Goal: find, among 14 crystals that contain rubidium, a crystal with a volume per atom of 18.5 Å³, within 0.3 Å³. We run PBE+U in VASP 6.6.1 on one candidate at a time. What we do know up front is the mean atomic mass of every candidate:

| candidate | mean atomic mass (u) |
|---|---|
| RbCrIn2F10 (Pmma) | 40 |
| RbTiMnF7 (Cmcm) | 32 |
| Rb2CoSi2O6 (C222_1) | 35 |
| Rb4VCuF8 (P4/mmm) | 43 |
| RbNb2CrO7 (Pmc2_1) | 40 |
| RbCrNiF6 (Imma) | 34 |
| RbAlNiF6 (Imma) | 32 |
| Rb2Na3VO4 (Ibam) | 35 |
| Cs2RbMnF7 (P4/mbm) | 49 |
| Cs2RbCo2F9 (P6_3/mmc) | 46 |
| Rb2MnCrF10 (Pmc2_1) | 33 |
| RbKV2F8 (Pmmn) | 32 |
| Rb2YV5O15 (Cmmm) | 33 |
| Cs2RbFeF5 (P4/mbm) | 56 |

Earlier results for crystals that contain rubidium show that those with a higher mean atomic mass mostly have a larger volume per atom. We can use that to guide the choice.

1. Our first calculation is for RbCrNiF6, and it gives 15.6 Å³.
2. This is too low. A crystal with a higher mean atomic mass is next. This is RbCrIn2F10, with a mean atomic mass of 40 u. It gives 15.0 Å³.
3. So RbCrIn2F10 took us further from the target, even though mean atomic mass said otherwise. Mean atomic mass is only a rough guide, and the search continues. Since the result is below the target, we pick Cs2RbCo2F9 with its higher mean atomic mass of 46 u. That gives 18.5 Å³.

So the search stops here: this crystal is the one, found after three runs.